Here is the search for a longitudinal speed of sound of 1.614 km/s, within 0.200 km/s, among 12 crystals of space group Pc. Each candidate was calculated in turn with MACE-MPA-0 in MACE 0.3.16.

The mean atomic mass was already known for every candidate, as listed below.

| candidate | mean atomic mass (u) |
|---|---|
| LuTaO4 | 70.0 |
| Zn2SiGeSb4 | 89.8 |
| GaInAsN | 68.4 |
| RbKSnI6 | 111.6 |
| Zn2SiGeN4 | 35.9 |
| Zn2SiGeP4 | 44.4 |
| HfTa2NbV2C4 | 78.3 |
| Li2GeSnN2O2 | 33.2 |
| Zn2SiGeAs4 | 66.4 |
| Al4As3P | 45.5 |
| HfVSe4 | 90.9 |
| TiVO4 | 27.1 |

Earlier results for crystals of space group Pc show that those with a higher mean atomic mass mostly have a lower longitudinal speed of sound, so I used that to guide the choice.

I started with HfTa2NbV2C4, which gave 6.155 km/s.

Since the result was too high, I moved to a crystal with a higher mean atomic mass, RbKSnI6 (111.6 u), and got 1.660 km/s.

Since this is within the tolerance, this crystal is the answer, found after two runs.